Target: a minimum direct gap of 1.8 eV, within 0.1 eV. Candidates: 8 crystals of space group P6_3/mmc. Method: r2SCAN+rVV10 in the unnamed code, one candidate per run. Values of mean nearest-neighbour distance for each candidate, from earlier calculations, are listed below.

```
candidate	mean nearest-neighbour distance (Å)
ScAuO2	2.057
InSe	2.643
MoSe2	2.528
MoS2	2.403
AlS	2.309
HfSe2	2.688
AlInO3	1.932
GaP	2.239
```

Among crystals of space group P6_3/mmc, a larger mean nearest-neighbour distance has mostly been found together with a smaller minimum direct gap in earlier results. This trend is used to select candidates. For InSe, the first candidate, the calculated minimum direct gap is 0.8 eV. Too low. Moving to a smaller mean nearest-neighbour distance, the next run is AlS (mean nearest-neighbour distance 2.309 Å), with a result of 2.7 eV. The linear estimate is a mean nearest-neighbour distance of about 2.467 Å. Among the candidates not yet calculated, MoSe2 is closest with 2.528 Å. It gives 1.5 eV. A straight line through the last two results puts the target at a mean nearest-neighbour distance of about 2.473 Å. Of the remaining candidates, MoS2 comes nearest (2.403 Å), and it gives 1.7 eV. This crystal is the one sought, and the search ends.